Calculations in Quantum ESPRESSO 7.5 with PBEsol are used here. They should find the pressure at which In4Ni7Au (P-6m2) reaches a change in volume per atom of -2.29 %, within 0.30 %. Only a limited set of settings is available. It consists of 4, 8, 12 and 16 GPa.

We start at 8 GPa. The result is -4.56 %.
This falls short of the target. A single point cannot show the way. At 16 GPa, the second run gives -8.17 %.
Draw a straight line through the last two results. It hits the target at about 3.0 GPa. We run the nearest setting, 4 GPa, and get -2.41 %.
This is within the tolerance. The search ends.